Runs with r2SCAN+D3(BJ) in the unnamed code are used to locate the share of Ga replaced by In at which the band gap of GaN (wurtzite) equals 1.9 eV, within 0.1 eV. Runs can be set up at 0, 12.5, 50 and 75 %. Intermediate settings are not possible.

Starting at 75 %, the result is 0.5 eV. The starting setting was the end of the available range, and its value was too low. The search can move in one direction only. Next: 50 %, giving 0.9 eV. Right direction, too short a step. Run at 12.5 %: 1.9 eV. That meets the target 1.9 eV within tolerance. Search stopped after three runs.